In this example we ask which of 9 crystals of three elements has an effective hole mass of 2.02 mₑ, within 0.08 mₑ. The effective hole mass is calculated for one candidate at a time, using rSCAN in VASP. For each candidate, the minimum direct gap is known from earlier calculations and is shown below.

```
candidate     structure  minimum direct gap (eV)
InAlN2             P3m1                    1.409
HfPtSi     half-Heusler                    2.470
SrSn3Te4          Pm-3m                    0.365
Sc2TeO2          I4/mmm                    1.994
In4AsP3              Cm                    0.793
TiSi2O6            C222                    4.672
Al3Sb2As          I-4m2                    1.279
CdGeO3             R-3c                    1.751
KClO3            P2_1/m                    6.042
```

Earlier results for crystals of three elements show that those with a larger minimum direct gap mostly have a larger effective hole mass. We use this trend to guide our choice.

A first calculation is made for Sc2TeO2. The result is 0.38 mₑ.

Since the value is too low, the next candidate should have a larger minimum direct gap. We take HfPtSi (2.470 eV) and find 0.40 mₑ.

The result falls short of the target. Following the rule of thumb, we move to a larger minimum direct gap and calculate TiSi2O6, whose minimum direct gap is 4.672 eV. The result is 2.07 mₑ.

Since the value lies within the tolerance, this is the crystal we set out to find. In total the search required three runs.